Using PBEsol in VASP 6.6.1, calculate the transverse speed of sound of 12 crystals of three elements one by one until one comes to 3.413 km/s within 0.100 km/s.

Volume per atom for each candidate, from earlier calculations:

\begin{tabular}{lrr}
\hline
candidate & structure & volume per atom (Å³) \\
\hline
AlRu2Si & P4/mmm & 12.6 \\
Ti2NiRh & P4/mmm & 13.7 \\
CoRu2W & P4/mmm & 13.1 \\
ZrCoAs & half-Heusler & 16.0 \\
Cd3Te2Se & Imm2 & 32.1 \\
SrCa2P2 & P-3m1 & 27.8 \\
ScGaO3 & R32 & 10.7 \\
AlGaSe3 & Cc & 24.4 \\
KTaSe3 & cubic perovskite & 25.7 \\
Cs2WCl6 & Fm-3m & 28.9 \\
TiTaFe2 & Heusler & 13.1 \\
Sc3GaN4 & P4/mmm & 10.8 \\
\hline
\end{tabular}

Guide for the search: among crystals of three elements, the volume per atom and the transverse speed of sound have mostly moved in opposite directions in earlier results, a larger volume per atom going with a lower transverse speed of sound.

For AlRu2Si, taken first, the calculated transverse speed of sound is 4.016 km/s. Too high, so next a crystal with a larger volume per atom: ZrCoAs (volume per atom 16.0 Å³), which gives 3.381 km/s. This crystal meets the target of 3.413 km/s. Search ended after two runs.